The goal is a lattice parameter a of 3.7517 Å, within 0.0050 Å, for SrMgVO4 (I4mm). The setting to adjust is the pressure, and each run uses PBE in the unnamed code. The settings that can be run are 0, 5, 10 and 15 GPa, and nothing in between.

The search begins at 10 GPa, which gives 3.6849 Å. So far the result is too low, and it is known that pressure usually shortens the lattice parameters. The search therefore continues with 0 GPa and obtains 3.7518 Å. Since this is within the tolerance, no further runs are needed. In total the search took two runs. Exactly 3.7517 Å corresponds, by interpolation between the runs, to about 0.01 GPa.